Screening crystals of space group Cm that contain selenium for a chosen transverse speed of sound

The task is to find which of 11 crystals of space group Cm that contain selenium reaches a transverse speed of sound of 1.88 km/s ±0.03 km/s. Candidates are run one by one with PET-MAD-S 1.6 in UPET.

Previous calculations provide the mean nearest-neighbour distance for each candidate, listed below.

```
candidate       mean nearest-neighbour distance (Å)
Zn2Cd3TeSe4                                   2.554
Ge3TeSeS                                      2.585
Ge4Sn3Te6Se                                   2.856
Zn3Al3SbAs2Se3                                2.457
Zn10TeSe8S                                    2.437
Mg4Te2SeS                                     2.577
Zn3CdHgPbSe6                                  2.533
Bi2Sb2Te3Se3                                  2.879
ZnCd5TeSe5                                    2.605
Zn5Te4Se                                      2.574
K4Se5S                                        2.700
```

Earlier results for crystals of space group Cm that contain selenium show that a larger mean nearest-neighbour distance mostly goes with a lower transverse speed of sound, which guides the choice here.

The first candidate is ZnCd5TeSe5, with a transverse speed of sound of 1.74 km/s. As the value fell short of the target, Zn2Cd3TeSe4, whose mean nearest-neighbour distance is smaller at 2.554 Å, was calculated next and gave 1.87 km/s. This crystal fits, so the search stops.